Aim: find the biaxial strain in the (0001) plane at which Al3GaO6 (R3) has an in-plane stress of 6.9 GPa, within 0.8 GPa. The runs use MACE-MPA-0 in MACE. Runs can only be done at -1.5, -0.75, +0.75 and +1.5 %. Nothing in between is available.

The first run, at -1.5 %, gives -8.1 GPa.
Current result too low. Physically, more stretching needs more tensile stress. That points towards -0.75 %, which returns -3.9 GPa.
By a linear estimate the target sits at about +1.18 %, so the next run is at the nearest available setting, +1.5 %. Result: 7.4 GPa.
Inside the tolerance, so no further runs are needed. Three runs in all.